Tuning the minimum direct gap of K2SrH2Br2 (P4/mmm) by pressure

At which pressure does the minimum direct gap of K2SrH2Br2 (P4/mmm) come to 2.889 eV, to within 0.020 eV? Calculations with PBE+D3(BJ) in VASP 6.6.1 are used to find out. Permitted settings for the runs: 0, 2, 4 and 8 GPa.

The search starts at 0 GPa, with a result of 2.947 eV.

Because the first run was made at an end setting and gave a value above the target, the search can continue on one side only. The next run uses 2 GPa and gives 2.851 eV.

The target of 2.889 eV falls between the results for 0 GPa and 2 GPa, which are neighbouring settings, but neither result is within the tolerance. No available setting meets the target. The nearest result is 2.851 eV, from 2 GPa. A straight line between the two results gives 2.889 eV at about 1.2 GPa.